Locating the wanted volume per atom among crystals that contain oxygen

Goal: a volume per atom of 12.4 Å³, within 0.6 Å³, among 11 crystals that contain oxygen. One candidate per run, calculated with SevenNet-l3i5 in SevenNet. Known mean atomic mass for all candidates:

| candidate | mean atomic mass (u) |
|---|---|
| Na4I2O (I4/mmm) | 51.7 |
| ZrHfSiGeO8 (I-4m2) | 41.5 |
| LiTi2O4 (spinel) | 23.8 |
| CdCuO2 (P-4m2) | 52.0 |
| Mg2ZrTiO6 (P4/mmm) | 28.4 |
| La2SnPbO6 (P4/mmm) | 70.0 |
| BaSrO2 (P4/mmm) | 64.2 |
| LiOsO3 (R-3c) | 49.0 |
| HfO2 (P3_121) | 70.2 |
| Tl2CO (P3m1) | 109.2 |
| YCd4BiO4 (P4/mmm) | 81.2 |

Among crystals that contain oxygen, earlier results show that a higher mean atomic mass mostly goes with a larger volume per atom. This guides the choice of candidates.

The search starts with HfO2, whose volume per atom comes out as 25.1 Å³.

Next, with a lower mean atomic mass: Mg2ZrTiO6 (28.4 u), giving 12.7 Å³.

This crystal is the match, found after two runs.